Here we search for the pressure at which the density of Hf4WSi5 (R-3m) equals 10.11 g/cm³ to within 0.03 g/cm³, using MACE-MPA-0 in MACE 0.3.16. We can only run the calculation at 0, 3, 6 and 9 GPa.

The first run, at 0 GPa, gives 9.44 g/cm³. The value so far is too low. Since pressure raises the density, the next setting to try is 3 GPa, which gave 9.68 g/cm³. A straight line through the last two runs reaches the target at about 8.4 GPa. The nearest available setting is 9 GPa, which gives 10.11 g/cm³. This meets the target of 10.11 g/cm³ within the tolerance, so no further runs are needed.